## Ba2NbBiO6 (P4/mmm): finding the pressure that gives a chosen lattice parameter c

For Ba2NbBiO6 (P4/mmm), the lattice parameter c depends on the pressure. Runs with PET-MAD-S 1.6 in UPET are used to find where it equals 8.24 Å, within 0.02 Å. Runs are possible at 0, 4, 8, 12 and 16 GPa and at no other setting.

At 0 GPa, the calculation yields 8.55 Å. At this stage the value is too high. Because pressure usually shortens the lattice parameters, the search moves to 8 GPa. The result is 8.37 Å. The last two runs define a straight line. It meets the target at roughly 13.8 GPa, so the next run is at 12 GPa. The value is 8.29 Å. A straight line through the last two runs reaches the target at about 14.5 GPa. The nearest available setting is 16 GPa, and it gives 8.23 Å. This lies within the tolerance. The search ends here.